Runs with PBEsol in VASP are used to find the biaxial strain in the (0001) plane at which the band gap of Zn3AlInO6 (R3m) equals 1.20 eV within 0.01 eV. Calculations are available only at the following settings: -3, -2, -1 and 0 %.

We start at 0 % and obtain 1.29 eV. Starting at an extreme setting gave a value above the target. The remaining candidates therefore all lie on one side, and -1 % is tried next. The result is 1.27 eV. The last step went the right way but not far enough, so -2 % comes next. It gives 1.25 eV. Moving further in the same direction, to -3 %, gives 1.20 eV. This lies within the tolerance of the target, so the search ends after four runs.